This search looks for the biaxial strain in the (001) plane that brings the density of ZrCo2Si2 (I4/mmm) to 6.714 g/cm³, to within 0.020 g/cm³, using PBEsol calculations in the unnamed plane-wave code. Calculations can be performed at -3, -1.5, 0, +1.5 and +3 % only.

A first calculation at +1.5 % gives 6.583 g/cm³. It is known that stretching a crystal usually lowers its density. As the value so far is too low, 0 % is the appropriate next setting. It yields 6.703 g/cm³. This value is close enough to the target, and the search stops here.